# Mean nearest-neighbour distance of SnTe (rock salt) as a function of biaxial strain in the (110) plane

The target is a mean nearest-neighbour distance of 3.1503 Å for SnTe (rock salt), to within 0.0020 Å. The setting varied is biaxial strain in the (110) plane, and each run uses PBEsol in VASP. The data cover the settings -2, -1, 0, +1 and +2 % and no others.

At 0 %, the starting point, the result is 3.1452 Å. The value so far is too low. Since stretching a crystal usually moves its atoms apart, the next setting is +1 %, on the side this points to. It gives 3.1502 Å. Here the result is close enough to 3.1503 Å to fall within the tolerance, which ends the search.